This section finds the pressure that gives Ge5Sn3 (P3m1) a minimum optical phonon frequency of 18.3 cm⁻¹. The tolerance is 0.5 cm⁻¹. GFN1-xTB calculations in tblite 0.8.0 are used. The choice of setting is limited to 0, 0.5, 1 and 2 GPa.

The first run, at 0 GPa, gives 20.2 cm⁻¹.

The first run used a setting at one end of the range. Its result was too high. Only settings on one side remain, so the next run uses 0.5 GPa. It gives 18.1 cm⁻¹. This lies within the tolerance. The search stops here, after two runs.